# Which of the crystals of space group Cm that contain arsenic has the Young's modulus I am after

Target: a Young's modulus of 199.6 GPa, within 5.0 GPa, among 12 crystals of space group Cm that contain arsenic. Calculations are PET-OMAD-S in UPET, one candidate per run.

The formation energy for every candidate is known from previous runs. Here they are:

```
candidate    formation energy (eV/atom)
AlIn2AsP2                       -0.2918
Nb2As3P                         -0.6194
Al4SbAs3                        -0.3341
In4SbAs2P                       -0.1475
AlGa6As5N2                      -0.2627
Ga4SbAs2P                       -0.2591
TaNbMo2As8                      -0.4352
Al3Ga2Sb4As                     -0.1564
Al2Ga3As2P3                     -0.4138
AlIn5As3P3                      -0.2442
Al4SbAs2P                       -0.3564
TaNbWMoAs8                      -0.3861
```

I go by a trend among crystals of space group Cm that contain arsenic: a higher formation energy usually comes with a lower Young's modulus.

First run: Al4SbAs2P, with a Young's modulus of 86.7 GPa. Too low. I moved to TaNbMo2As8, whose formation energy is lower (-0.4352 eV/atom), and got 200.9 GPa. This is within tolerance, so the search ends here after two runs.